We determine the thickness of a film with (010) faces for which the mean nearest-neighbour distance of TiTa (Cmmm) comes to 2.8132 Å, within 0.0020 Å, by a sequence of calculations with EAM in LAMMPS. At settings other than 4.6, 9.3, 13.9 and 18.6 Å, no runs could be done.

The calculation at 18.6 Å serves as a starting point and gives 2.8181 Å. The value from the first run is too high, and that run used the extreme setting. Accordingly, the search continues on the one remaining side with 9.3 Å, which gives 2.8020 Å. As the target is enclosed by the runs at 9.3 Å and 18.6 Å, the next setting is 13.9 Å, between them. It gives 2.8130 Å. This lies within the tolerance, and the search ends after three runs.